### Searching among crystals that contain germanium for a chosen mean nearest-neighbour distance

Our question is which of 11 crystals that contain germanium has a mean nearest-neighbour distance of 1.94 Å, allowing a tolerance of 0.02 Å. We calculate the mean nearest-neighbour distance with revPBE+D3(BJ) in CP2K 2026.2, one candidate after another.

To guide the search, we use the mean atomic mass, which is already known for every candidate and is listed in the following table.

| candidate | structure | mean atomic mass (u) |
|---|---|---|
| GeSn3C2 | P3m1 | 75.46 |
| MgGeO3 | R-3 | 28.99 |
| In2Ge2O7 | C2/m | 44.26 |
| RbKAl2Ge2O8 | P3 | 32.27 |
| Si4GeSnC4 | R3m | 35.17 |
| GeC | zinc blende | 42.32 |
| GePb4C3 | P-4m2 | 117.18 |
| SiGeO4 | P6_3mc | 27.45 |
| Ge3N4 | P6_3/m | 39.13 |
| GeO2 | Ima2 | 34.88 |
| Si2GeN4 | P2_1/m | 26.40 |

We can let earlier results guide the search. Among crystals that contain germanium, those with a higher mean atomic mass have mostly also shown a larger mean nearest-neighbour distance.

To get started, we calculate GeC and obtain 1.97 Å. To bring the value down toward the target, we pick a crystal with a lower mean atomic mass, namely Si4GeSnC4 with 35.17 u. It yields 1.94 Å. With this result we have found the crystal we were after, and no further calculations are needed. In total, the search for 1.94 Å took two runs.